Finding a crystal of the desired surface energy among films that contain indium

Among 12 films that contain indium, one was sought whose surface energy came to 0.318 J/m², to within 0.030 J/m². The candidates were calculated one by one with PBE, using VASP 6.6.1.

The table below lists the mean nearest-neighbour distance of the candidates, taken from earlier calculations.

| candidate | crystal structure | film | mean nearest-neighbour distance (Å) |
|---|---|---|---|
| InCuO2(11-20) | R-3m | 10.1 Å | 1.925 |
| In2SbP(11-20) | R-3m | 8.0 Å | 2.754 |
| GaIn2AsP2(010) | Imm2 | 6.2 Å | 2.517 |
| AlIn4SbP4(010) | Cm | 4.2 Å | 2.475 |
| NaIn2(10-11) | P6/mmm | 8.3 Å | 3.137 |
| La2InNi2(101) | P4/mbm | 6.9 Å | 2.685 |
| SrIn2As2(11-20) | P6_3/mmc | 8.6 Å | 2.727 |
| AlGa2In3N6(10-10) | P31m | 15.2 Å | 1.975 |
| AlGaInP3(11-20) | P3m1 | 6.0 Å | 2.390 |
| NaIn(001) | Fd-3m | 7.4 Å | 3.225 |
| InSbTe3(010) | Cc | 8.2 Å | 2.801 |
| InTl(10-10) | R-3m | 4.0 Å | 3.129 |

Previous results had indicated that, among films that contain indium, a larger mean nearest-neighbour distance usually meant a lower surface energy, and candidates were chosen with this in view. Starting with SrIn2As2(11-20), the calculation gave 0.611 J/m². As the value was above the target, NaIn2(10-11) was calculated next, having a larger mean nearest-neighbour distance, 3.137 Å. It gave 0.327 J/m². After two runs, NaIn2(10-11) was found to meet the target, with 0.327 J/m².